# Tuning the volume per atom of Ti2V2CN (C2/m) by biaxial strain in the (001) plane

The question here is which biaxial strain in the (001) plane gives Ti2V2CN (C2/m) a volume per atom of 11.33 Å³, within 0.01 Å³. We calculate the volume per atom with PET-OMAD-S, using UPET. The calculations are possible at -0.5, 0, +0.5 and +1 % and at no other setting.

At 0 %, our first run yields 11.41 Å³. The current value is too high, and stretching a crystal usually gives it more volume. The next setting is therefore -0.5 %. It returns 11.33 Å³. This result, 11.33 Å³ at -0.5 %, lies close enough to 11.33 Å³, and we stop after two runs.